A search over pressure for a chosen lattice parameter c of Ba3ZnP2O (P4/mmm)

To find the pressure at which Ba3ZnP2O (P4/mmm) had a lattice parameter c of 10.3125 Å, within 0.0090 Å, a series of r2SCAN calculations was run in the unnamed code. Runs could be performed only at 0, 1.5, 3 and 4.5 GPa.

A first run was made at 0 GPa and gave 10.4443 Å. Because pressure usually shortens the lattice parameters, and the value obtained so far was too high, the appropriate next setting was 3 GPa. It gave 10.3170 Å. The search was therefore finished, having reached 10.3125 Å within the tolerance.